Using PBE in the unnamed plane-wave code, we look for the share of O replaced by S that brings the lattice parameter a of Na4SiGeO6 (Cm) to 6.751 Å, with a tolerance of 0.100 Å. The available settings are limited to 0, 16.7, 66.7, 83.3 and 100 %.

We start at 0 % and get 6.234 Å.

The value from the first run, made at one end of the range of settings, is too low. The remaining candidates all lie on one side of it. Taking 66.7 % next, we get 7.006 Å.

The results at 0 % and 66.7 % enclose the target, so 16.7 % comes next. It yields 6.419 Å.

The search ends without a match. The target of 6.751 Å falls between the results of the neighbouring settings 16.7 % and 66.7 %, yet both miss it by more than the tolerance. Of the two, 66.7 % comes closest with 7.006 Å. Drawing a straight line between them puts the target at about 45 %.

All the runs from this section are collected in the following table, in the order in which they were done.

```json
[
  {"share replaced (%)": 0, "a (Å)": 6.234},
  {"share replaced (%)": 66.7, "a (Å)": 7.006},
  {"share replaced (%)": 16.7, "a (Å)": 6.419}
]
```